This section looks for the biaxial strain in its plane at which the mean nearest-neighbour distance of W2Se3S (single layer) is 2.4864 Å, within 0.0007 Å. All runs use PBE in VASP 6.6.1. The accessible settings are limited to 0, +0.5, +1 and +2 %, and no intermediate values can be run.

The first run, at 0 %, gives 2.4835 Å. It is known that stretching a crystal usually moves its atoms apart. With the current value too low, the search moves to +1 %, and the run returns 2.4899 Å. Using a straight line through the last two runs, the estimate is about +0.45 %. The nearest setting, +0.5 %, yields 2.4867 Å. This is within the tolerance of the target, and the search ends.